The task is set for NbSe2 (P6_3/mmc). At which biaxial strain in the (0001) plane does its in-plane stress come to −1.262 GPa, within 0.200 GPa? Calculations with PBE+D3(BJ) in VASP are used to answer this. Available settings: -1, -0.5, +0.5 and +1 %. No other settings can be run.

The starting point is +1 %. There, 1.903 GPa is found. +0.5 % is chosen next. The reason is that the current value is too high and more stretching needs more tensile stress. The run at +0.5 % gives 0.982 GPa.

By a linear estimate, about −0.72 % is needed. This is rounded to −0.5 %. There, −0.883 GPa is obtained. Moving on in the same direction, −1 % is tried. It gives −1.827 GPa. Between −1 % and −0.5 %, no further settings are available. The target of −1.262 GPa falls between their results, but neither is within the tolerance. The closer value, −0.883 GPa, is given by −0.5 %. By a straight line between the two results, the target would be reached at about −0.70 %.